The question here is which of 17 crystals that contain cadmium has a longitudinal speed of sound of 5.671 km/s, within 0.100 km/s. We calculate the longitudinal speed of sound one candidate at a time, with SevenNet-l3i5 in SevenNet. The table below lists the mean atomic mass of each candidate, which is already known.

```
candidate    structure  mean atomic mass (u)
Cd4SiSnO8        F-43m                    52
CdHg4Te4Se         I-4                   150
ScCdGe          P6_3mc                    77
CdGe2Te3         P-3m1                   107
YCd4PO4         P4/mmm                    63
ZnCdGe2O6           R3                    42
MnCdTe2            R3m                   106
ZnCdTeSe          Pmm2                    96
Be3CdTe4         P-43m                    81
VCd2Ge          P4/mmm                    87
CdHgTeS           P3m1                   118
ZnCdO2             R3m                    52
AlCdSbSe           R3m                    85
Mg4CdO5         I4/mmm                    29
MgZn6CdO8           Cm                    41
CdSiSbAs    I2_12_12_1                    84
Mg4Cd3O7          C2/m                    39
```

Previous results for crystals that contain cadmium show longitudinal speed of sound mostly decreasing as mean atomic mass increases, so the candidates are chosen with that in mind.

First up is CdGe2Te3. The calculation gives a longitudinal speed of sound of 3.325 km/s.

That is too low, so we move to a crystal with a lower mean atomic mass: Cd4SiSnO8, at 52 u. It gives 5.228 km/s.

A straight line through the last two results puts the target at a mean atomic mass of about 39 u. Of the candidates left, Mg4Cd3O7 comes nearest with 39 u, and it gives 6.333 km/s.

Too high, so we pick a candidate with a higher mean atomic mass. ZnCdGe2O6 has 42 u and gives 5.146 km/s.

We need to go up, so we try MgZn6CdO8, whose mean atomic mass of 41 u is lower. The calculation gives 5.654 km/s.

The result lies within the tolerance, which makes this crystal the answer.